The lattice parameter a of In2SbP (P3m1) should come to 4.4960 Å, within 0.0040 Å. Calculations in the unnamed code with PBE show at which share of P replaced by As this happens. Runs are possible only at 0, 33.3, 66.7 and 100 %.

The first run, at 33.3 %, gives 4.4675 Å. The result falls short of the target. With one run the direction is unknown, so the next run uses 0 %, which gives 4.4389 Å. A linear estimate places the target at about 66 %. Since 66.7 % is the nearest available setting, the next run uses it and gives 4.4959 Å. The result is close enough to the target of 4.4960 Å. The search stops here.